The task is to pick from 10 crystals of space group Cm that contain selenium the one whose minimum direct gap is 1.23 eV, to within 0.06 eV. Each candidate in turn is calculated with HSE06, using VASP. All crystal structures had been relaxed with r2SCAN+D3(BJ) before these calculations. The mean atomic mass is already known for each candidate.

| candidate | mean atomic mass (u) |
|---|---|
| ScSb3Te2Se4 | 98 |
| ZrHf2Se4S2 | 92 |
| Mo4Se5S3 | 73 |
| Hf2TiSe3S3 | 82 |
| Sb4Te3Se2S | 106 |
| PtSn2Se5S | 95 |
| Sn3Se5S | 87 |
| Sb4Te5Se | 120 |
| TiSn3SeS7 | 59 |
| GeSnBi4Se8 | 119 |

Among crystals of space group Cm that contain selenium, those with a higher mean atomic mass mostly have a smaller minimum direct gap, according to earlier results. The search follows this.

The first calculation, for PtSn2Se5S, gives a minimum direct gap of 1.79 eV. The value is too high. Next comes GeSnBi4Se8, whose mean atomic mass is higher, at 119 u. It gives 0.23 eV. A linear estimate from the last two points gives a mean atomic mass of about 104 u. Of those left, Sb4Te3Se2S comes nearest, with 106 u. It gives 0.36 eV. This lies below the target. We move to a lower mean atomic mass and pick ScSb3Te2Se4 (98 u). It gives 1.26 eV. The target was 1.23 eV, and this crystal meets it. We stop after four runs.